## Selection of a crystal of prescribed formation energy from crystals that contain tellurium

The target is a formation energy of -0.141 eV/atom ± 0.020 eV/atom. Among 10 crystals that contain tellurium, candidates are calculated one by one using r2SCAN+D3(BJ) (VASP 6.6.1). Earlier calculations give the mean nearest-neighbour distance of each candidate:

```
candidate   structure  mean nearest-neighbour distance (Å)
Nb4Te5S3           Pm                                2.601
In2BiSbTe6         Pm                                2.969
Sb6Te7Se2        C2/m                                2.918
PtSnTe4          P3m1                                2.824
VReTe2S2        P-6m2                                2.537
In4TeSe2S        P3m1                                2.666
MoTeSe             Pm                                2.625
Mo2Te3Se           Pm                                2.663
ZrHfTeSe3        P3m1                                2.711
Bi2Te2S            Cm                                2.812
```

For crystals that contain tellurium, a higher formation energy is mostly found together with a larger mean nearest-neighbour distance, according to earlier results. Candidates are chosen accordingly.

Starting with In4TeSe2S, the formation energy is -0.606 eV/atom. The result is too low. Next is a crystal with a larger mean nearest-neighbour distance: PtSnTe4, with 2.824 Å. It gives -0.286 eV/atom. A linear estimate in mean nearest-neighbour distance gives about 2.896 Å. The best match left is Sb6Te7Se2 (2.918 Å), with -0.152 eV/atom. This is the crystal that was sought, and the search ends.